**Volume per atom of SiC3 (P-4m2) and the biaxial strain in the (001) plane required for a given value**

This entry determines, by calculations with PBEsol in Quantum ESPRESSO 7.5, the biaxial strain in the (001) plane that brings the volume per atom of SiC3 (P-4m2) to 7.73 Å³ within 0.02 Å³. Only the settings -2, -1, 0, +1 and +2 % may be used for the runs.

The initial run is made at 0 % and gives 7.93 Å³.

The search has so far produced a value that is too high. Because stretching a crystal usually gives it more volume, it proceeds to -1 %, where the result is 7.80 Å³.

The straight line through the two most recent results meets the target at about -1.5 %. The nearest possible setting is -2 %, and it gives 7.68 Å³.

Between the adjacent settings -2 % and -1 % the result passes through the target of 7.73 Å³, but neither value is within the tolerance. The best available is -2 %, at 7.68 Å³. By linear interpolation the target would be reached at about -1.6 %.